Which of 13 crystals that contain arsenic has a mean nearest-neighbour distance of 2.27 Å, within 0.03 Å? We calculate the mean nearest-neighbour distance for one candidate at a time, with SevenNet-0 in SevenNet 0.13.0.

For guidance we use the mean atomic mass, which is known for all candidates:

```
candidate	mean atomic mass (u)
MnAs2O6 (P-31m)	33
Zr4As4C (I4/mmm)	75
MgAs2H4O8 (P-1)	20
Mg2AsO5 (Pnnm)	25
SmAsSe (P4/nmm)	101
AlIn2As2P (I-4m2)	73
Co2As2PCl (P2_1)	56
NbAsO5 (P4/nmm)	35
PbAs2O6 (P-31m)	50
Al2Ga3InAs6 (P3m1)	69
AlTlAsP (P3m1)	84
Li2Pd4BiAsO8 (P4mm)	53
Al3GaSbAs3 (Ima2)	62
```

Earlier results show a rule for crystals that contain arsenic: if the mean atomic mass is higher, the mean nearest-neighbour distance is mostly larger too. The choice follows this rule. The first candidate is Zr4As4C, with a mean nearest-neighbour distance of 2.52 Å. This lies above the target. A crystal with a lower mean atomic mass comes next, namely Al3GaSbAs3 (62 u), and the result is 2.50 Å. The result is above the target, so we move to a lower mean atomic mass. The crystal PbAs2O6, at 50 u, gives 1.95 Å. A straight line through the last two results puts the target at a mean atomic mass of about 57 u. Of the crystals left, Co2As2PCl (56 u) comes nearest, and it gives 2.29 Å. This crystal meets the target within the tolerance, and the search ends after four runs.